The aim of this part of the work was to locate the thickness of a film with (001) faces for which the mean nearest-neighbour distance of TiSi2 (Fddd) equals 2.64 Å within a tolerance of 0.01 Å. The calculations were carried out with SevenNet-l3i5 in SevenNet. Since runs are possible only at 4.3, 6.4, 8.5 and 10.6 Å, the answer is restricted to these values.

We began at 6.4 Å, where the calculation yields 2.56 Å. With the value below the target and only one run available, we probed the dependence with a calculation at 8.5 Å, which gives 2.54 Å. As the last step went in the wrong direction, we turned to the other side and calculated at 4.3 Å, which gives 2.64 Å. This value lies within the tolerance, so the search was complete after three runs.